Finding the strain along [001] under uniaxial stress that gives CaSe (rock salt) the mean nearest-neighbour distance we want

Our task is to find the strain along [001] under uniaxial stress at which CaSe (rock salt) has a mean nearest-neighbour distance of 2.9248 Å, within 0.0004 Å. We shall do this by running PBEsol calculations in Quantum ESPRESSO 7.5. We are limited to a fixed set of settings here, namely 0, +0.75, +1.5 and +2.25 %, so no other values can be chosen.

We begin at 0 %, which gives 2.9337 Å. Our first run sat at one end of the range of settings, and the value it gave was too high. The only way forward is towards the other end, so we try +0.75 % next and obtain 2.9307 Å. A linear estimate from the last two runs points to about +2.22 %. The nearest setting we can use is +2.25 %, and it gives 2.9249 Å. This is within the tolerance, so the search ends here.